The Debye temperature across crystals of space group R-3m and how to locate a target value

Here we search 10 crystals of space group R-3m for a Debye temperature of 342 K within 10 K. We run WC calculations in SIESTA, one candidate after the other. For every candidate we already know the mean atomic mass, as the following table shows.

```
candidate  mean atomic mass (u)
MgPbN2                       65
Sn2SeO3                      61
Na4HgAs2                     63
ZnPbS2                       84
Sn2SeS3                      69
Na4HgSb2                     77
CoCu                         61
Hg2SeS                      128
LiSbSe2                      72
In2BrCl                      86
```

Among crystals of space group R-3m, a higher mean atomic mass has mostly gone with a lower Debye temperature in earlier results. This tells us where to look first.

1. We start with Hg2SeS. Its Debye temperature is 198 K.
2. To bring the result up, we pick a crystal with a lower mean atomic mass, namely In2BrCl at 86 u. The calculation gives 122 K.
3. This is a reminder that mean atomic mass is only a guide. The result for In2BrCl went the wrong way, and the search goes on. We fell short, so next comes Sn2SeO3, whose mean atomic mass of 61 u is lower. Its result is 344 K.

This crystal is the one we were looking for, since its result lies within the tolerance of the target.